The aim is to find the biaxial strain in the (10-10) plane that brings the volume per atom of SiGe (P-6m2) to 20.82 Å³, with a tolerance of 0.02 Å³. Runs were done with Tersoff in LAMMPS 22 Jul 2025. It should be kept in mind that calculations are possible at -1.5, -1, -0.5 and 0 % and at no other settings.

The first run, at −0.5 %, gives 21.13 Å³. The value so far is too high. Since stretching a crystal usually gives it more volume, the next run uses −1.5 %, which gives 20.82 Å³. The result is close enough to the target of 20.82 Å³, and two runs were needed in total.